### Searching crystals of space group P-62m for a target band gap

The task is to find which of 12 crystals of space group P-62m has a band gap of 0.418 eV, within 0.090 eV. The band gap is calculated for one candidate at a time, with rev-vdW-DF2 in VASP 6.6.1. The table below shows the mean nearest-neighbour distance for each candidate. These values come from earlier calculations.

| candidate | mean nearest-neighbour distance (Å) |
|---|---|
| Ga5BN6 | 1.7217 |
| AlBAs2 | 2.0869 |
| AlBN2 | 1.5569 |
| GaPN2 | 1.7486 |
| Al5BN6 | 1.6944 |
| ScB5N6 | 1.5110 |
| GaInN2 | 1.9068 |
| NbW2Mo3Se6S6 | 2.4805 |
| B6SbN5 | 1.5427 |
| GaBN2 | 1.5653 |
| B6P5N | 1.7231 |
| B6PN5 | 1.4989 |

Among crystals of space group P-62m, a larger mean nearest-neighbour distance mostly goes with a smaller band gap. Earlier results show this. The choice of candidate follows from it.

The search starts with Al5BN6. The result is 2.216 eV.

The result is above the target. So a crystal with a larger mean nearest-neighbour distance comes next: AlBAs2, at 2.0869 Å. It yields 0.000 eV.

Linear estimate: the target lies at a mean nearest-neighbour distance of about 2.0129 Å. Among those left, GaInN2 is closest, with 1.9068 Å. It gives 0.313 eV.

The last two results define a straight line. It reaches the target at a mean nearest-neighbour distance of roughly 1.8464 Å. GaPN2, at 1.7486 Å, is the nearest remaining crystal. It yields 0.000 eV.

Against the rule of thumb, GaPN2 moved the value away from the target. The mean nearest-neighbour distance does not settle everything. The search carries on. Since the value falls short of the target, Ga5BN6 is chosen next for its smaller mean nearest-neighbour distance of 1.7217 Å. Result: 1.725 eV.

This lies above the target. The search moves to a larger mean nearest-neighbour distance. The candidate is B6P5N (1.7231 Å), and it gives 0.416 eV.

This crystal is the one sought. The search ends.